The question here was which of the 9 crystals of space group R3m reaches a bulk modulus of 137.2 GPa to within 3.0 GPa. I used SevenNet-0 in SevenNet and calculated the candidates one after the other.

Earlier calculations give the mean nearest-neighbour distance for every candidate. I list them below.

| candidate | mean nearest-neighbour distance (Å) |
|---|---|
| NbSi6C7 | 1.9039 |
| K2Na3CuSb2 | 3.0001 |
| AlCuO2 | 1.8353 |
| NaFe4BiO8 | 2.0318 |
| ScFeSb2O6 | 2.0074 |
| ZrTiGe2O6 | 1.9574 |
| NaTi4BiO8 | 2.0259 |
| Mg3CdSiSnO8 | 1.9063 |
| MgZnSe2 | 2.5109 |

My choice was guided by a trend in earlier results for crystals of space group R3m: those with a larger mean nearest-neighbour distance mostly have a lower bulk modulus.

For NbSi6C7, the first candidate, I got a bulk modulus of 204.7 GPa. This was too high, so I chose a crystal with a larger mean nearest-neighbour distance next: MgZnSe2, whose mean nearest-neighbour distance is 2.5109 Å. It gave 50.6 GPa. From a linear estimate based on the last two results, the target should lie near a mean nearest-neighbour distance of 2.1698 Å. The closest remaining candidate was NaFe4BiO8, at 2.0318 Å, which gave 91.2 GPa. To bring the result up, I went to Mg3CdSiSnO8, which has a smaller mean nearest-neighbour distance (1.9063 Å). Its result was 136.4 GPa. This crystal matches the target of 137.2 GPa within the tolerance, which ended my search.